Candidates among crystals of three elements for a required transverse speed of sound

The task is to find, among 13 crystals of three elements, one whose transverse speed of sound equals 2.59 km/s within 0.09 km/s. Each candidate is calculated in turn with VASP 6.6.1 at the PBEsol+U level.

The candidates are listed below together with their known mean atomic mass.

| candidate | structure | mean atomic mass (u) |
|---|---|---|
| FeSbI | Pmn2_1 | 102 |
| FeAsI | Pmn2_1 | 86 |
| HgZnTe2 | P-4m2 | 130 |
| HfPbO3 | cubic perovskite | 87 |
| CuAgSe | Cmcm | 83 |
| Cd2SeO | P-4m2 | 80 |
| FePI | Pmn2_1 | 71 |
| ScNiSb | half-Heusler | 75 |
| PbTiO3 | cubic perovskite | 61 |
| TiSiO4 | I-4m2 | 23 |
| ScNiP | half-Heusler | 45 |
| ScNiBi | half-Heusler | 104 |
| Zn2TeSe | P3m1 | 84 |

For crystals of three elements, a lower transverse speed of sound has mostly been found together with a higher mean atomic mass in earlier results, and candidates are chosen on this basis.

The search is begun with FePI, for which 3.28 km/s is obtained. Since the result is too high, a higher mean atomic mass is required. The candidate HfPbO3 (87 u) gives 2.99 km/s. A straight line through the last two results puts the target at a mean atomic mass of about 109 u. Of the candidates left, ScNiBi comes nearest, at 104 u. It gives 2.54 km/s. The crystal sought is ScNiBi, with a value of 2.54 km/s.